The target is a minimum optical phonon frequency of 234.55 cm⁻¹ for SiO2 (rutile), with a tolerance of 0.50 cm⁻¹. The setting varied is biaxial strain in the (001) plane. Each run is an r2SCAN calculation in the unnamed plane-wave code. Runs are available only at -2, -1, 0, +1 and +2 %.

First run: 232.42 cm⁻¹ at 0 %. Too low. A single run cannot show the direction, so -1 % is tried next. It gives 229.61 cm⁻¹. The last two points, joined by a straight line, meet the target at about +0.8 %. The closest setting on offer is +1 %. There the value is 234.66 cm⁻¹. The result meets the target within the tolerance. No further runs are needed.